Search among 10 crystals of space group R3m for a minimum optical phonon frequency of 18.58 cm⁻¹, tolerance 4.00 cm⁻¹. Method: MACE-MPA-0 in MACE 0.3.16, one candidate per run. The candidates and their volume per atom, as found in earlier calculations, are as follows.

```
candidate    volume per atom (Å³)
Zr2NiPtSn2                 20.605
Ge2Sn5Pb3                  35.182
Ga4BSb2As3                 23.722
GaBP2                      15.841
RbLiTa2O6                  13.179
TiVSiC                     12.402
V2Ga2Fe3Co                 11.892
Sc3ZnGaCdO8                12.458
B5Sb2AsP2                  14.822
HfWGeC                     14.560
```

The choice follows a trend seen in earlier results. For crystals of space group R3m, those with a larger volume per atom mostly have a lower minimum optical phonon frequency.

Sc3ZnGaCdO8 is calculated first and gives 98.48 cm⁻¹. Too high. Next is a crystal with a larger volume per atom: Ga4BSb2As3, at 23.722 Å³. It gives 36.46 cm⁻¹. Too high. We choose Ge2Sn5Pb3, with a larger volume per atom of 35.182 Å³. It gives 16.06 cm⁻¹. The target was 18.58 cm⁻¹. This crystal meets it, so the search stops.